# The density of MgSe (rock salt) as a function of strain along [110] under uniaxial stress

This section locates, by RPBE+D3+SOC calculations in VASP, the strain along [110] under uniaxial stress for which the density of MgSe (rock salt) equals 4.126 g/cm³ within 0.007 g/cm³. Calculations are available only at -1.5, 0, +1.5 and +3 %.

The calculation at 0 %, the starting point, gives 4.182 g/cm³. It is known that stretching a crystal usually lowers its density. As the result was too high, the search moved to +1.5 % and obtained 4.146 g/cm³. A straight line through the two most recent points meets the target near +2.3 %. The run at +3 %, the nearest possible setting, yields 4.111 g/cm³. Although 4.126 g/cm³ falls between the results for the adjacent settings +1.5 % and +3 %, neither lies within the tolerance. The closest result is 4.111 g/cm³, from +3 %. A linear estimate between the two places the target at about +2.4 %.

In order of execution, the runs are as follows.

```
strain (%)  density (g/cm³)
0                     4.182
1.5                   4.146
3                     4.111
```